## Searching crystals of space group C2 for a crystal with a wanted longitudinal speed of sound

This search covers 17 crystals of space group C2 and targets a longitudinal speed of sound of 5.2 km/s within 0.1 km/s. The longitudinal speed of sound is calculated for each candidate in turn, with PET-MAD-S 1.6 in UPET. For each candidate, the volume per atom is already known from earlier calculations:

| candidate | volume per atom (Å³) |
|---|---|
| Al2In2Se5S | 22.49 |
| Mg10TlPb | 23.19 |
| Cu3AgHg2Sn2Te8 | 31.29 |
| Zn2Cu2SiSn3P8 | 20.96 |
| CdCu2SnSe2S2 | 22.84 |
| CaAlInTe2S2 | 31.10 |
| Al2Cu2TeS3 | 20.32 |
| Cd4GeSn3As8 | 27.59 |
| Nb3WSi2 | 15.76 |
| Ga2Cu2Te3S | 24.96 |
| Ga2In4Sb3As3 | 29.45 |
| Al3In4As7 | 25.88 |
| Ga3In4As7 | 25.92 |
| Al3Ga2InSb4P2 | 26.87 |
| Al2AsP | 21.70 |
| B5As2P3 | 12.42 |
| Zn2GaIn3Te8 | 33.20 |

For crystals of space group C2, earlier results suggest that the longitudinal speed of sound is mostly lower where the volume per atom is larger, and the search follows this trend.

B5As2P3 comes first, and its longitudinal speed of sound is 9.3 km/s.

The value is above the target. The next candidate should have a larger volume per atom. Cd4GeSn3As8 has 27.59 Å³, and it gives 4.0 km/s.

Fitting a straight line to the last two results gives a volume per atom near 24.16 Å³. Running Ga2Cu2Te3S, at 24.96 Å³, yields 4.1 km/s.

The value is too low, and Zn2Cu2SiSn3P8, having a smaller volume per atom of 20.96 Å³, is therefore examined. It gives 5.2 km/s.

That matches the target of 5.2 km/s, so this is the crystal sought.